**Strain along [001] under uniaxial stress needed for a target minimum direct gap of SiO2 (I4_1/amd)**

For SiO2 (I4_1/amd), the minimum direct gap depends on the strain along [001] under uniaxial stress. Runs with PBE0@PBE in GPAW find the strain along [001] under uniaxial stress that gives 9.83 eV, within 0.02 eV. The structures used here come from a relaxation with PBEsol. That step came first. The available settings are -2, -1, 0, +1 and +2 %. No other setting can be run.

Run 1 is at 0 %. It gives 9.70 eV.

The value is too low. One run does not show the direction. A second run at −1 % gives 9.77 eV.

The last two runs define a straight line. It meets the target near −1.9 %. The closest setting is −2 %, which gives 9.82 eV.

This lies within the tolerance. The search is complete after three runs.